**Solution sheet: minimum direct gap of crystals that contain phosphorus**

Which of 13 crystals that contain phosphorus has a minimum direct gap of 0.71 eV, within 0.07 eV? The minimum direct gap is calculated for one candidate at a time, with PW91 in GPAW. The structures come from an earlier relaxation with PBE. The mean atomic mass of each candidate is already known:

```
candidate    structure  mean atomic mass (u)
Ga4AsP3           P3m1                  55.8
SnPS3           P2_1/c                  49.2
K2Pb2SbP          P3m1                 107.6
Al6As5P           P3m1                  47.3
Li2TaPO6            R3                  32.2
Al2GaB3P3N3       P31m                  24.3
ZnSiP2           I-42d                  38.9
B6PN5               Cm                  13.8
Ga6As5P           P3m1                  68.7
Ga2InP3           P3m1                  57.9
K4ZnP2            R-3m                  40.5
Tl3PBr6          Fm-3m                 112.4
Sb2AsPO10           C2                  36.4
```

Among crystals that contain phosphorus, earlier results link mean atomic mass and minimum direct gap. A higher mean atomic mass mostly means a smaller minimum direct gap. We pick candidates on that basis.

K4ZnP2 is calculated first. Its minimum direct gap is 1.02 eV. Above the target. The next candidate, SnPS3, has a higher mean atomic mass of 49.2 u. It gives 1.88 eV. The result for SnPS3 moved away from the target. This goes against the rule of thumb. So the mean atomic mass is not all that counts. The search goes on. Since that is too high, K2Pb2SbP, with a higher mean atomic mass of 107.6 u, is next. Result: 0.30 eV. Below the target. The next candidate, Ga2InP3, has a lower mean atomic mass of 57.9 u. It gives 0.77 eV. This crystal matches the target. The search ends.